Finding the strain along [001] under uniaxial stress that gives Ni3PdSi4 (Pm) a chosen mean nearest-neighbour distance

At what strain along [001] under uniaxial stress does the mean nearest-neighbour distance of Ni3PdSi4 (Pm) reach 2.332 Å, to within 0.001 Å? We answer this with calculations using PET-OMat-S in UPET. Only the settings 0, +1.2, +2.4 and +3.6 % are open to calculation, and no values in between can be tried.

The first run, at 0 %, gives 2.321 Å.

So far the value is too low. Physics gives a clear hint here: stretching a crystal usually moves its atoms apart. Following that hint, we move to +1.2 % and obtain 2.325 Å.

The last two points, joined by a straight line, reach the target at about +3.3 %. At +3.6 %, the nearest setting, the result is 2.335 Å.

A straight line through the last two runs reaches the target at about +2.9 %. The nearest setting available is +2.4 %, which gives 2.330 Å.

Between +2.4 % and +3.6 % the result passes 2.332 Å, but there is no setting in between to try, and neither end lies close enough. We report +2.4 % as the closest, with 2.330 Å. A linear estimate places the target near +2.9 %.